This search covers 8 crystals that contain arsenic. The target is a minimum direct gap of 2.0 eV, within 0.1 eV, calculated with G0W0@PBE in VASP 6.6.1 for one candidate at a time. The crystal structures had been relaxed beforehand with a different method, PBEsol. The table below gives the known mean atomic mass of every candidate.

```
candidate,structure,mean atomic mass (u)
K3As,P6_3/mmc,48
Mg2AsI,R3m,63
In3AsP2,I-4m2,80
Al4Sb3As,P3m1,69
Al3AsP2,I-4m2,36
Ga3AsP2,I-4m2,58
Mg2As2O7,C2/m,28
Al4Sb2AsP,Pmm2,57
```

Within crystals that contain arsenic, earlier data show that crystals with a higher mean atomic mass mostly have a smaller minimum direct gap. This is used to direct the search.

The search begins with Mg2As2O7. Its minimum direct gap is calculated as 5.9 eV.

This is too high, so a crystal with a higher mean atomic mass is taken next: Al4Sb3As, whose mean atomic mass is 69 u. It gives 1.0 eV.

Drawing a straight line through the two latest results gives a mean atomic mass of about 61 u. Mg2AsI, with 63 u, is closest among those left and yields 1.7 eV.

By a linear estimate from the last two results, the target corresponds to a mean atomic mass of about 60 u. The nearest remaining candidate is Ga3AsP2, at 58 u. It gives 2.2 eV.

The search ends here without a match. On the results so far and the rule guiding the search, the sought crystal should have a mean atomic mass between 58 u and 63 u, but none of the untried candidates falls in that range. The nearest result was that of Ga3AsP2, at 2.2 eV.